**Selecting from crystals that contain gallium by minimum direct gap**

The task is to find, among 11 crystals that contain gallium, one whose minimum direct gap is 0.557 eV to within 0.050 eV. Each candidate is calculated in turn with LDA in SIESTA. The structures used here had already been relaxed with another method, r2SCAN+D3(BJ). For every candidate we already know the mean atomic mass, as the following table shows.

| candidate | structure | mean atomic mass (u) |
|---|---|---|
| GaIn3Se3S | P3m1 | 85 |
| GaInSeS | R3m | 74 |
| GaS | P6_3/mmc | 51 |
| Ga2TeSe | P3m1 | 87 |
| Ga2SeS | R3m | 63 |
| Ga2TeSe | Cm | 87 |
| Ga8Se5S3 | P3m1 | 66 |
| Ga3InSe4 | Cm | 80 |
| GaAuF4 | Cmmm | 57 |
| GaB7N8 | Imm2 | 16 |
| Ga2InSe3 | Cm | 82 |

Earlier results for crystals that contain gallium suggest a trend: a higher mean atomic mass usually comes with a smaller minimum direct gap. The choice of candidates follows this trend.

The search starts at GaS, and the minimum direct gap we obtain is 1.633 eV.

Since we are above the target, we move to a higher mean atomic mass. The candidate is Ga2TeSe (P3m1) (87 u), and it gives 0.333 eV.

That is too low, so we turn to a crystal with a lower mean atomic mass: GaInSeS, with 74 u. It gives 0.671 eV.

Fitting a straight line through the last two points, we aim for a mean atomic mass of about 78 u. That leads us to Ga3InSe4 (80 u), which gives 0.554 eV.

This crystal is the one we were looking for, since its result lies within the tolerance of the target.